The question is which of 12 sulfur-doped crystals has a change in volume per atom of -1.113 %, within 0.200 %. The change in volume per atom is calculated with PET-OMat-S in UPET 0.3.1, one candidate at a time.

The following values of the distance to the site's neighbours were calculated earlier. There is one per candidate.

```
candidate,crystal structure,defect,mean distance to neighbours (Å)
SiC,zinc blende,"S-doped, cell of 54 atoms",2.1960
Na3BrO,Pm-3m,"S-doped, cell of 40 atoms",3.0944
TaNb3N4,P-6m2,"S-doped, cell of 32 atoms",2.3658
Al7As5P2,R3m,"S-doped, cell of 42 atoms",2.4726
InAlN2,P3m1,"S-doped, cell of 36 atoms",2.3360
YScInN3,Cm,"S-doped, cell of 24 atoms",2.5513
La3GaBr3,Pm-3m,"S-doped, cell of 28 atoms",2.8973
SiGe5N8,I-4,"S-doped, cell of 28 atoms",2.2193
AlP,Imm2,"S-doped, +0.8% biaxial strain in the (110) plane, cell of 32 atoms",2.4587
TaNb5As3P3,C2,"S-doped, cell of 36 atoms",2.5782
LiCrPBr,P3m1,"S-doped, cell of 36 atoms",2.5760
HfTiN2,Pmmm,"S-doped, +0.5% biaxial strain in the (100) plane, cell of 32 atoms",2.4189
```

Candidates are chosen with one trend in mind. In earlier results for sulfur-doped crystals, those with a larger distance to the site's neighbours mostly show a smaller change in volume per atom.

1. Candidate one is S-doped InAlN2. Its calculated change in volume per atom is 3.169 %.
2. This is too high. So a crystal with a larger distance to the site's neighbours is next: S-doped Na3BrO, with 3.0944 Å. It gives -1.073 %.

The search is complete after two runs. This crystal meets the target.